There are 11 crystals of space group P-4m2 to choose from. We look for one with a bulk modulus of 58.2 GPa, within 0.9 GPa, calculating one candidate at a time with SevenNet-0+D3(BJ) in SevenNet.

The table below lists the formation energy of each candidate, as known from earlier calculations.

| candidate | formation energy (eV/atom) |
|---|---|
| Al2BiAs | -0.1018 |
| Al2AsP | -0.5120 |
| Al4BiSb3 | -0.0252 |
| Ba2Sr4SnPbO2 | -1.5646 |
| MgMnSe2 | -0.8145 |
| Al2SbAs | -0.2511 |
| Ga4BiSb3 | -0.0428 |
| In2BiSb | 0.0369 |
| MgMnS2 | -1.0826 |
| In4BiSb3 | 0.0007 |
| In2BiAs | -0.0012 |

Among crystals of space group P-4m2, a higher formation energy has in earlier results mostly gone together with a lower bulk modulus. The search draws on this tendency.

1. For Al4BiSb3, the first candidate, the calculation yields 52.8 GPa.
2. The value lies below the target. A lower formation energy is called for, and Al2SbAs, at -0.2511 eV/atom, gives 62.5 GPa.
3. A linear estimate gives a formation energy of about -0.1510 eV/atom for the target. Of the candidates left, Al2BiAs lies closest, at -0.1018 eV/atom. It gives 58.5 GPa.

The tolerance is satisfied. The search ends with this crystal.